At which shear strain between [110] and [001] does the mean nearest-neighbour distance of Fe2Co2Ni7Cu (P-4m2) reach 2.488 Å, within 0.001 Å? This is answered by calculations with EAM in LAMMPS. Calculations are available only at the following settings: 0, +1.12, +2.25 and +3.38 %.

At 0 %, the starting point, the result is 2.496 Å.

An extreme setting was used first, and the value it produced is above the target. Because no setting lies further out, the search proceeds inward to +1.12 %, which gives 2.488 Å.

The target is reached within the tolerance after two runs, and the search ends here.